**Strain along [010] under uniaxial stress and the volume per atom of Rb2Pd3Se4 (Fddd)**

The task is to find the strain along [010] under uniaxial stress at which Rb2Pd3Se4 (Fddd) has a volume per atom of 27.29 Å³, to within 0.01 Å³. Calculations with PET-MAD-S 1.6, run in UPET, are used for this. Runs can be carried out at -1, 0, +1 and +2 %, and at no other setting.

The first run, at -1 %, gives 27.22 Å³.

The current value is too low, and stretching a crystal usually gives it more volume. Accordingly, 0 % is chosen next. It gives 27.30 Å³. This agrees with the target of 27.29 Å³ to within the tolerance, which ends the search after two runs.